## Matching a wanted band gap among crystals that contain zirconium

There are 8 crystals that contain zirconium to choose from. We want one with a band gap of 4.061 eV, give or take 0.100 eV. Each candidate is calculated in turn with WC in GPAW. The structures themselves were not relaxed here. That was done before, with PBE.

Here are the candidates with their mean atomic mass, which is already known.

| candidate | structure | mean atomic mass (u) |
|---|---|---|
| ZrTe | Pnma | 109 |
| Zr3HfO8 | C2/c | 48 |
| ZrHfO4 | Pc | 56 |
| Sr2Zr2Te3O3 | Pmmm | 79 |
| Zr3HfC2N2 | Cm | 63 |
| BaSrZr2O6 | Pmm2 | 50 |
| ZrHfO4 | C2/m | 56 |
| SrZrSnPbO6 | I-4 | 60 |

Among crystals that contain zirconium, a higher mean atomic mass mostly goes with a smaller band gap, according to earlier results. The search uses this to pick the next candidate. The search begins with Sr2Zr2Te3O3. The calculation gives 0.000 eV. Too low. Zr3HfO8 has a lower mean atomic mass, namely 48 u, so it comes next. It gives 4.064 eV. That matches the target of 4.061 eV. The search ends here, after two runs.